**The volume per atom of Y3Ru (Pnma) as a function of biaxial strain in the (001) plane**

For Y3Ru (Pnma), which biaxial strain in the (001) plane brings the volume per atom to 26.65 Å³, give or take 0.04 Å³? We find out by running PET-MAD-S 1.6 in UPET. Only the settings -3, -2, -1 and 0 % can actually be computed here.

Starting at 0 %, we obtain 26.94 Å³. The current value is too high. From physics, stretching a crystal usually gives it more volume, so the search moves on to -2 %. The result is 26.34 Å³.

A straight line through the last two runs reaches the target at about -1.0 %. The nearest available setting is -1 %, and it gives 26.64 Å³. This lands close enough to 26.65 Å³, and we stop.